Finding the share of Si replaced by Hf that gives Si3SnO8 (Immm) a chosen density

The question here is at which share of Si replaced by Hf the density of Si3SnO8 (Immm) reaches 7.64 g/cm³, within 0.20 g/cm³. We answer it with PBE calculations in the unnamed plane-wave code. The settings we can run are 0, 33.3, 66.7 and 100 %, and those are the only ones available to us.

Starting at 33.3 %, we get 6.39 g/cm³.

That is too low, and from one run we can't tell which way to go. So we try 0 % as well, which gives 5.00 g/cm³.

Putting a straight line through the last two results puts the target at roughly 63 %. The closest setting is 66.7 %, and there we get 7.56 g/cm³.

That falls within the tolerance, so we are done.